**Which of the crystals that contain titanium has the wanted elastic constant C12**

The aim is to find, among 14 crystals that contain titanium, one with an elastic constant C12 of 123 GPa, within a tolerance of 5 GPa. The calculations use PET-OMat-S in UPET and are done one candidate at a time.

For each candidate, the volume per atom from earlier calculations is as follows.

```
candidate          volume per atom (Å³)
Ti3NbC4 (P-43m)                    13.6
Ti2VCN2 (I4mm)                      9.5
TiSiSnC (P3m1)                     17.9
Ti2NbC2N (I4mm)                    10.5
TiTa2Co8W (P3m1)                   12.4
TiCr2Ga5 (I4/mmm)                  15.2
TiCoPt3Si10 (R3m)                  15.7
Ti3N (P6_322)                      13.8
TiNi2W (P4/mmm)                    13.3
TiMoSe2 (P-3m1)                    16.9
TiCoCuPd (P4mm)                    13.4
TiCr2Mo (Heusler)                  13.7
TiMoGe (P-62m)                     15.9
Ti2AlN3 (P-3m1)                     9.3
```

For crystals that contain titanium, earlier results suggest that a larger volume per atom usually comes with a lower elastic constant C12, and the search follows this. The search begins with TiCr2Ga5, and the result is 20 GPa. Too low. Moving to a smaller volume per atom, the search takes Ti2VCN2, at 9.5 Å³, which returns 178 GPa. A linear estimate from the last two results points to a volume per atom of about 11.5 Å³. The closest candidate left is TiTa2Co8W, at 12.4 Å³. It gives 138 GPa. The result lies above the target, so the search moves to a larger volume per atom. TiNi2W, at 13.3 Å³, gives 133 GPa. Since the result exceeds the target, the next choice is Ti3N, whose volume per atom of 13.8 Å³ is larger. It yields 121 GPa. This crystal meets the target of 123 GPa, and the search stops after five runs.